## In search of the right pressure: the mean nearest-neighbour distance of BiFeO3 (R3c)

Using PBE in VASP 6.6.1, I looked for the pressure at which the mean nearest-neighbour distance of BiFeO3 (R3c) equals 2.0206 Å to within 0.0006 Å. The settings available to me were limited to 0, 2.5, 5, 7.5 and 10 GPa.

I began with 0 GPa, which gives 2.0257 Å.

So far the value was too high. It is well established that pressure usually brings the atoms closer together, so the next setting to try was 5 GPa, and it gave 2.0208 Å.

This falls within the tolerance, and I stopped there.